At which biaxial strain in the (001) plane does the volume per atom of Si4GeSnN8 (Pm) reach 12.107 Å³, within 0.020 Å³? This is determined by calculations with PBE in VASP. No settings other than 0, +0.8, +1.6 and +2.4 % were considered in the calculations.

First, a run at +2.4 % is performed, giving 12.236 Å³.

The next run used +1.6 %, which gave 12.121 Å³. This setting was chosen on the side indicated by physics, since stretching a crystal usually gives it more volume and the preceding value was too high. The deviation from the target is within the tolerance. The search was therefore closed.